Search over strain along [001] under uniaxial stress for a target volume per atom of TiNbCo6 (P4/mmm)

At which strain along [001] under uniaxial stress does the volume per atom of TiNbCo6 (P4/mmm) reach 11.850 Å³, within 0.004 Å³? This is determined by calculations with SevenNet-0 in SevenNet. No settings other than -2, -1, 0, +1 and +2 % can be run.

At -2 %, 11.836 Å³ is obtained. Because stretching a crystal usually gives it more volume, and the value obtained so far is too low, the search was moved to -1 %. This run gave 11.850 Å³. The value is within the tolerance, and the search was stopped here, after two runs.